## Biaxial strain in the (100) plane as a means to set the volume per atom of Zn2Al3Ni5 (P4/mmm)

At which biaxial strain in the (100) plane does the volume per atom of Zn2Al3Ni5 (P4/mmm) come to 12.17 Å³, within 0.01 Å³? This is answered with PBE in VASP 6.6.1. The available runs are limited to -1, 0, +1 and +2 %.

A first run is made at +2 %. The result is 12.27 Å³.

The result so far is too high. Since stretching a crystal usually gives it more volume, the next setting is +1 %. It gives 12.17 Å³.

This meets the target of 12.17 Å³ within the tolerance. The search is complete.